**Determination of the pressure at which Ba2ZrTiSe6 (Pmm2) attains a specified density**

The aim is a density of 5.54 g/cm³ (tolerance 0.03 g/cm³) for Ba2ZrTiSe6 (Pmm2), to be reached by adjusting the pressure. All runs are carried out with Quantum ESPRESSO 7.5 at the PBE level. Runs are limited to the following settings: 0, 1.5, 3 and 6 GPa.

A first calculation is made at 0 GPa, with the result 5.27 g/cm³. The current value being too low, the next setting is taken on the side indicated by the fact that pressure raises the density. At 1.5 GPa, 5.41 g/cm³ is found. From a straight line through the two latest points, the target is expected at about 2.9 GPa. A run at 3 GPa, the nearest possible setting, gives 5.54 g/cm³. The tolerance is met, and no further runs are needed. In all, three runs were made.

A complete record of the runs, arranged in the order of execution, is given in the table below.

| pressure (GPa) | density (g/cm³) |
|---|---|
| 0 | 5.27 |
| 1.5 | 5.41 |
| 3 | 5.54 |